### Matching a required formation energy within crystals of space group P-1

I want to find which of the 16 crystals of space group P-1 reaches a formation energy of -0.774 eV/atom, within 0.090 eV/atom. To answer this I calculate one candidate at a time with PBEsol in VASP.

The table below lists the volume per atom of each candidate from earlier calculations.

```
candidate   volume per atom (Å³)
Ta4S5O5                     23.3
TaVS5                       18.3
HfTaW2O8                    11.6
Cd2B2O5                     11.7
MnAs4                       17.8
Li4SiO4                      9.2
AgGeF6                      13.3
TiGeTe4O12                  15.4
Hf2NbVN4                    10.6
ZrHfGe2O8                   10.9
LiHC2O2                      9.7
Li4SnO4                     10.4
Na2SnSe3                    26.4
Rb4GeO4                     20.9
NbMo3                       15.8
Li4GeO4                      9.8
```

I picked the candidate using earlier results for crystals of space group P-1, where the formation energy is mostly higher when the volume per atom is larger.

I began with TiGeTe4O12. Its formation energy comes out as -1.548 eV/atom.

Since the result is below the target, I picked a crystal with a larger volume per atom: Rb4GeO4, at 20.9 Å³. It gives -1.679 eV/atom.

The rule of thumb fails for Rb4GeO4, whose result is further from the target. I note that volume per atom is not decisive and go on. Since the result is below the target, I picked a crystal with a larger volume per atom: Na2SnSe3, at 26.4 Å³. It gives -0.734 eV/atom.

The result meets the target value -0.774 eV/atom, so this is the crystal I was looking for.